The aim is to find the biaxial strain in the (111) plane at which AlAs (zinc blende) has a mean nearest-neighbour distance of 2.429 Å within 0.002 Å, using PBEsol+D4 calculations in the unnamed plane-wave code. Runs are available only at -2, -1, 0, +1 and +2 %.

We begin at 0 % and obtain 2.443 Å.

The last result is too high. Given that stretching a crystal usually moves its atoms apart, the search continues with -1 %. The result there is 2.429 Å. The value falls inside the tolerance, and the search ends here.